The strain along [0001] under uniaxial stress at which AlGaIn2N4 (P3m1) attains a specified band gap

The aim is to find the strain along [0001] under uniaxial stress at which AlGaIn2N4 (P3m1) attains a band gap of 0.47 eV (tolerance 0.02 eV). Calculations with PBEsol in Quantum ESPRESSO are used to answer this. The runs were restricted to -2.4, -1.2, 0, +1.2 and +2.4 %, and no other settings can be evaluated.

At 0 %, the initial calculation yields 0.40 eV. Since the value is too low and the direction is not yet known, +2.4 % is tried next. The result is 0.22 eV. The straight line through the previous two results meets the target at about −0.9 %. Taking the nearest available setting, −1.2 %, the value obtained is 0.48 eV. The value is sufficiently close to the target of 0.47 eV, and the search is complete after three runs.